## Selection from crystals of space group Cm on the basis of maximum zone-centre phonon frequency without LO shift

The task is to find which of 12 crystals of space group Cm has a maximum zone-centre phonon frequency without LO shift of 792 cm⁻¹, to within 20 cm⁻¹. The maximum zone-centre phonon frequency without LO shift is calculated for one candidate at a time with MACE-MPA-0 in MACE.

The bulk modulus of each candidate is known from earlier calculations and is listed below.

\begin{tabular}{lr}
\hline
candidate & bulk modulus (GPa) \\
\hline
AlGa5N6 & 158 \\
AlGa4As5 & 68 \\
MgGeO3 & 108 \\
Mg2Al3GaO8 & 171 \\
CdCu2SiTe3Se & 47 \\
MgBe3O4 & 172 \\
Mg2Zn5CdO8 & 116 \\
ZrTaNb5N7 & 293 \\
Al3In2CuO8 & 158 \\
AlGa2BAs4 & 73 \\
Zn3Al2SnO8 & 164 \\
AlGaBi2 & 44 \\
\hline
\end{tabular}

Among crystals of space group Cm, a higher bulk modulus has generally gone with a higher maximum zone-centre phonon frequency without LO shift in earlier results, and the search is steered accordingly.

The first candidate is Zn3Al2SnO8, with a maximum zone-centre phonon frequency without LO shift of 647 cm⁻¹. The value falls short of the target. We therefore moved to Mg2Al3GaO8, whose bulk modulus is higher at 171 GPa, and obtained 780 cm⁻¹. This crystal meets the requirement, and no further candidates need checking.